# Finding the biaxial strain in the (0001) plane at which Zn3In2S6 (P3m1) reaches a target minimum direct gap

To find the biaxial strain in the (0001) plane at which the minimum direct gap of Zn3In2S6 (P3m1) is 0.656 eV, within 0.030 eV, I ran a series of calculations with r2SCAN+D4 in the unnamed plane-wave code. The settings open to us are 0, +1.2, +2.4 and +3.6 %, and no other values can be run.

At 0 %, the first calculation came out at 0.325 eV. Because the run at the end of the range already gave too low a value, the remaining candidates all lay on one side of it. Of those, +2.4 % was next, and it gave 0.559 eV.

From a linear estimate based on the last two runs, the target should lie near +3.4 %, so I went to the nearest available setting, +3.6 %, and got 0.730 eV. The search ended without a match. The target of 0.656 eV lies between the results for the neighbouring settings +2.4 % and +3.6 %, but neither comes within the tolerance. +3.6 % is the closer one, giving 0.730 eV. Interpolating linearly between the two, the target would be reached at about +3.1 %.